Finding the pressure that gives SrZn2Sb2 (P-3m1) the wanted density

We looked for the pressure at which the density of SrZn2Sb2 (P-3m1) comes to 6.051 g/cm³, give or take 0.040 g/cm³. All runs were done with PBEsol in GPAW 26.7.0. The available runs cover 0, 2, 4, 6 and 8 GPa, and nothing in between or beyond.

We start at 4 GPa, which gives 6.256 g/cm³. So far the result is too high. We know that pressure raises the density, so the search moves to 2 GPa. That run gives 6.054 g/cm³. This lands within the tolerance around the target of 6.051 g/cm³, so no further runs are needed.